This section describes how I searched for the strain along [010] under uniaxial stress at which the density of Y2AlSi2 (Immm) equals 4.31 g/cm³ within 0.01 g/cm³, with calculations at the PET-OMAD-S level in UPET. Only 0, +1.5, +3 and +4.5 % can be used as settings.

At 0 %, the first calculation yields 4.37 g/cm³. The value so far is too high. Since stretching a crystal usually lowers its density, I moved to +3 %, which gave 4.31 g/cm³. This is within the tolerance of the target, so I stopped the search here.